Which of 10 crystals that contain europium has a volume per atom of 16.5 Å³, within 0.6 Å³? We calculate the volume per atom for one candidate at a time, with PBE+U in VASP. The table gives the known mean atomic mass of each candidate.

```
candidate  structure  mean atomic mass (u)
Eu12Rh5Sb       Immm                136.66
Eu3Au3Sb4      I-43d                153.38
Nd2EuSe4       I-42d                108.05
EuIn6Fe6        Immm                 90.46
Eu5Al2Ru3      I2_13                111.70
Eu2CrC4         Ibam                 57.71
Eu3Ag6Pb5       Pmmn                152.79
LiEu4Sb2       I-42d                122.61
EuAl2Fe3      P6/mmm                 62.24
EuCo12B6        R-3m                 48.63
```

Earlier data on crystals that contain europium show a trend. Those with a higher mean atomic mass mostly also have a larger volume per atom. We let this trend guide the search.

First we calculate EuIn6Fe6. We get 17.8 Å³. The result lies above the target. The next candidate needs a lower mean atomic mass. We take EuAl2Fe3 (62.24 u) and get 16.4 Å³. This is the crystal we are looking for, so the search ends.